Among 12 crystals that contain titanium, we look for one whose density equals 5.31 g/cm³ within 0.20 g/cm³. The unnamed code calculates the density at the PBEsol level for one candidate at a time. The table below lists the known mean atomic mass of each candidate.

| candidate | structure | mean atomic mass (u) |
|---|---|---|
| TiRuPb2O6 | P4/mmm | 65.93 |
| Ti4Mo2CN | P-3m1 | 51.17 |
| Ti2Al5Ni2Rh5 | P4mm | 61.61 |
| ZrHfTi2O8 | Cmm2 | 41.12 |
| Ti4Al3 | P6_3/m | 38.92 |
| Ti2MoCN2 | I4mm | 38.62 |
| Ti4Ni3PtGe4 | P-43m | 71.10 |
| ZrTiO4 | Pc | 33.85 |
| TiTaAlW | P4mm | 109.91 |
| Ti2Mo2SiGe | P4mm | 64.72 |
| TiTaAl2 | I4/mmm | 70.70 |
| TiWSi2Ge2 | C2 | 72.19 |

Among crystals that contain titanium, those with a higher mean atomic mass mostly have a higher density, according to earlier results. We use this to choose the next candidate.

The first candidate is Ti2Al5Ni2Rh5, with a density of 7.78 g/cm³.

Above target. Next comes ZrTiO4, with a lower mean atomic mass (33.85 u), and the result is 5.19 g/cm³.

This crystal satisfies the target of 5.31 g/cm³ within the tolerance, and the search closes after two runs.